# What biaxial strain in the (001) plane gives AlGa3In2N6 (Cm) the wanted strain normal to the plane

I search for the biaxial strain in the (001) plane that gives AlGa3In2N6 (Cm) a strain normal to the plane of -1.4 % (tolerance 0.2 %), calculating with SevenNet-l3i5 in SevenNet. My calculations are restricted to -3, -1.5, +1.5 and +3 %, so the answer has to come from those runs.

First run at -1.5 %: 1.2 %. The last result is too high, and a crystal that is stretched in a plane usually gets thinner across it. I therefore chose +3 % as the next setting. Result: -2.5 %. From a straight line through the last two runs the target should lie at about +1.7 %. At +1.5 %, the closest I can use, I get -1.3 %. This is close enough to -1.4 %, and the search ends.

Below is each run from the steps above, kept in the order I carried them out.

| strain (%) | normal strain (%) |
|---|---|
| -1.5 | 1.2 |
| 3 | -2.5 |
| 1.5 | -1.3 |